We look for the biaxial strain in the (0001) plane that brings the minimum direct gap of SiC (P6_3mc) to 4.252 eV, with a tolerance of 0.004 eV, using G0W0@PBE calculations in VASP. Each crystal structure was first relaxed with PBE, and the calculations were then performed on the relaxed structures. Calculations are possible at -2.4, -1.6, -0.8 and 0 %, but not at any setting in between.

The first run, at 0 %, gives 4.274 eV. At the extreme setting the value is too high. With no setting further out to try, the search has to continue on the opposite side, and -1.6 % is the next candidate. Its result is 4.225 eV. A straight line through the last two runs reaches the target at about -0.72 %. The nearest available setting is -0.8 %, which gives 4.254 eV. This is within the tolerance, so the search stops here.